Task: find which of 8 crystals of three elements has a bulk modulus of 247.82 GPa, within 8.00 GPa. Bulk modulus is calculated one candidate at a time with SevenNet-0 in SevenNet.

The candidates and their mean nearest-neighbour distances, from earlier calculations:

| candidate | mean nearest-neighbour distance (Å) |
|---|---|
| Ta2NbN3 (P3) | 2.104 |
| Ge4Sn3Pb (Amm2) | 2.689 |
| Al3GaSe6 (Cm) | 2.462 |
| Co2NiCu (P-6m2) | 2.491 |
| Ta8Nb2Ge5 (C2/m) | 2.704 |
| Sr5Zr3Si8 (C2) | 2.700 |
| GaIn2As3 (P3m1) | 2.586 |
| Fe3NiB4 (Pmn2_1) | 1.944 |

In earlier results for crystals of three elements, the mean nearest-neighbour distance and the bulk modulus mostly move in opposite directions. A candidate with a larger mean nearest-neighbour distance is therefore expected to have a lower bulk modulus.

The first candidate is Al3GaSe6, with a bulk modulus of 53.05 GPa.

Fe3NiB4 follows, chosen for its smaller mean nearest-neighbour distance of 1.944 Å. Result: 245.54 GPa.

That meets the target within the tolerance. This crystal is the one sought, and the search ends here.